### A search through crystals that contain arsenic for a wanted value of minimum direct gap

Problem: among 13 crystals that contain arsenic, find one with a minimum direct gap within 0.07 eV of 0.81 eV. Method: LDA, in SIESTA 5.4.2, calculating one candidate after another. The crystal structures used here had been relaxed beforehand with PBE.

The mean atomic mass is already known for every candidate, as listed below.

| candidate | structure | mean atomic mass (u) |
|---|---|---|
| Ga5As4P | R3m | 68 |
| Al2GaAsP2 | P3m1 | 43 |
| MgSnAs2 | I-42d | 73 |
| AlAs | zinc blende | 51 |
| GaAlAs2 | P-4m2 | 62 |
| Li2TaAsO6 | R3 | 37 |
| GaAlAs2 | Pmn2_1 | 62 |
| AlGaInAs3 | Imm2 | 73 |
| Al5As2P3 | R3m | 38 |
| Al2GaAs3 | Imm2 | 58 |
| Al3Ga2Sb4As | Imm2 | 78 |
| Ga3As2P | P3m1 | 65 |
| AlGa7As5P3 | Cm | 61 |

Since earlier results for crystals that contain arsenic show the minimum direct gap mostly falling as the mean atomic mass rises, we choose candidates with this in mind.

For the first candidate, AlGaInAs3, we obtain a minimum direct gap of 0.17 eV.

This is too low, so we turn to a crystal with a lower mean atomic mass: GaAlAs2 (Pmn2_1), with 62 u. It gives 0.76 eV.

This is the crystal we were looking for, so the search ends after two runs.